At which share of Ga replaced by Al does the mean nearest-neighbour distance of Ga4BAs5 (R3m) reach 2.3634 Å, within 0.0020 Å? We answer this with GFN1-xTB calculations in tblite 0.8.0. Only the settings 0, 25, 62.5 and 75 % are available for runs.

At 62.5 %, the calculation gives 2.3257 Å. Too low, but one run alone gives no direction. A second run at 25 % gives 2.3521 Å.

A linear estimate from the last two points puts the target near 9 %. We run at 0 %, the closest setting, and get 2.3631 Å. With this result inside the tolerance, the search is complete.